This experiment determines, with LDA in ABINIT, the share of Si replaced by C at which Si (diamond) has a volume per atom within 0.5 Å³ of 6.8 Å³. The available settings are limited to 0, 37.5, 62.5, 87.5 and 100 %, and each run uses one of these.

Starting at 100 %, the calculation yields 5.5 Å³.

Since the result at the extreme setting was already too low, the search continues on the one remaining side with 87.5 %, which gives 6.7 Å³.

This meets the target of 6.8 Å³ within the tolerance, and the search stops here.